I looked for the strain along [11-20] under uniaxial stress at which the density of TiSn2Se5S (P3m1) reaches 5.344 g/cm³, within 0.007 g/cm³, by calculating it with r2SCAN+D3(BJ) in VASP. Only -1.5, 0, +1.5 and +3 % can be used as settings.

At 0 %, the first calculation yields 5.399 g/cm³. At this point the result was too high. It is known that stretching a crystal usually lowers its density, so the next run used +1.5 % and gave 5.362 g/cm³. The change was in the right direction but too small. Going further, to +3 %, gives 5.325 g/cm³. Since the target of 5.344 g/cm³ lies between the results of the adjacent settings +1.5 % and +3 %, and neither is within the tolerance, the search stops here without a match. I take +1.5 % as the closest setting (5.362 g/cm³). A linear estimate puts the target at about +2.2 %.